In search of the right pressure: the lattice parameter a of Lu2TlAg (Heusler)

For Lu2TlAg (Heusler), I searched for the pressure that sets its lattice parameter a to 7.053 Å, within 0.008 Å, using PBEsol in GPAW 26.7.0. Only the following settings could be computed: 0, 1.5, 3, 4.5 and 6 GPa.

My first run, at 0 GPa, gives 7.174 Å.

So far the value was too high. It is well established that pressure usually shortens the lattice parameters, so the next setting to try was 1.5 GPa, and it gave 7.130 Å.

The linear estimate from the last two runs is about 4.1 GPa. The nearest setting I can use is 4.5 GPa, which gives 7.053 Å.

Since this is within the tolerance, there was no need for another run.